Problem: at which pressure does the lattice parameter a of Sn2SeS3 (P3m1) reach 3.689 Å, within 0.001 Å? I answer this with PBE+D3(BJ) calculations in the unnamed code. Runs are only possible at 0, 0.5, 1 and 1.5 GPa.

I start at 0 GPa, which gives 3.711 Å. With the value too high, I use the fact that pressure usually shortens the lattice parameters and pick 1 GPa next. This gives 3.696 Å. The straight line through the last two runs crosses the target at about 1.47 GPa. I therefore calculate at 1.5 GPa, the nearest setting, which yields 3.689 Å. The result lies within the tolerance, and I end the search.